Setting the density of states near the Fermi level of LaAg2 (Imma) by varying the biaxial strain in the (010) plane

We determine the biaxial strain in the (010) plane at which LaAg2 (Imma) has a density of states near the Fermi level of 0.813 states/eV per atom. The tolerance is 0.004 states/eV per atom. Calculations use PBEsol+D3(BJ) as implemented in VASP. All structures had been relaxed with PBEsol before these calculations. Calculations are available only at 0, +1, +2 and +3 %.

The first run, at +3 %, gives 0.896 states/eV per atom. The opening run, at an extreme setting, returns too high a value. This leaves settings on one side only. With +2 %, the result is 0.871 states/eV per atom. A linear estimate from the last two runs points to about -0.3 %. We run the closest available setting, 0 %. This yields 0.815 states/eV per atom. The search is complete after three runs, as this result lies within the tolerance.